**Finding a crystal with a target change in volume per atom among point defects in crystals that contain sulfur**

Using GPAW at the PBE+D3(BJ) level, I search 9 point defects in crystals that contain sulfur for a change in volume per atom of -0.4 %, with a tolerance of 0.1 %, calculating one candidate at a time. The table gives the distance to the site's neighbours of every candidate, as obtained in earlier calculations.

```
candidate  crystal structure                      defect  mean distance to neighbours (Å)
MoSnS4                 P-6m2   P-doped, cell of 24 atoms                           2.4636
WMoSe2S2                P3m1   I-doped, cell of 24 atoms                           2.7893
WMoTeS3                 P3m1  Se-doped, cell of 36 atoms                           2.5397
Ga3InS4                 P3m1  Sn-doped, cell of 32 atoms                           2.6012
WMoTe2S2                P3m1                    12.5% Sb                           2.6907
WSeS                   P-3m1  Cl-doped, cell of 24 atoms                           2.4966
VMoSeS3                 P3m1  Ga-doped, cell of 24 atoms                           2.5152
TiSnSeS3                P3m1  Te-doped, cell of 24 atoms                           2.7975
TaMoS4                 P-6m2                      25% Cl                           2.5494
```

Among point defects in crystals that contain sulfur, a larger distance to the site's neighbours has mostly gone with a larger change in volume per atom in earlier results, and I rely on this to choose among the candidates. I start with I-doped WMoSe2S2, whose change in volume per atom comes out as 1.9 %. Since the value is too high, the next candidate should have a smaller distance to the site's neighbours. I take TaMoS4 with 25% Cl (2.5494 Å), which yields 1.0 %. With the result above the target, I move to Cl-doped WSeS, whose distance to the site's neighbours of 2.4966 Å is smaller. The calculation gives -0.4 %. The value agrees with -0.4 % within the tolerance, so this crystal is the answer to the search.